Selecting from crystals that contain zinc by band gap

Target: band gap of 1.8 eV ± 0.1 eV among 11 crystals that contain zinc. Candidates are calculated one by one with PBE in SIESTA 5.4.2. Geometry relaxation was done separately, with PBEsol. The table lists the mean atomic mass, known beforehand, for each candidate.

```
candidate      structure  mean atomic mass (u)
ZnSnO3              C2/m                 46.42
MgZnAl3GaO8          R3m                 26.31
Zn2In2CdO6           R3m                 51.71
Zn5CdTe5Se          P3m1                 96.36
MgZnO2              R-3m                 30.42
MgZnGe2O4           P3m1                 37.37
CaZnO2              P3m1                 34.36
Li4Zn3GaAg8        Pm-3m                 72.29
Na4ZnCdFe2As4      I-42m                 56.76
K4ZnP2              R-3m                 40.53
MnZnO2                Cm                 38.08
```

In earlier results for crystals that contain zinc, mean atomic mass and band gap mostly move in opposite directions: a higher mean atomic mass goes with a smaller band gap. The next candidate is chosen on that basis. The first candidate is MgZnO2. Its band gap comes out as 2.7 eV. To bring the value down, ZnSnO3 is chosen for its higher mean atomic mass (46.42 u). Result: 1.8 eV. The result is close enough to 1.8 eV, and the search ends with this crystal.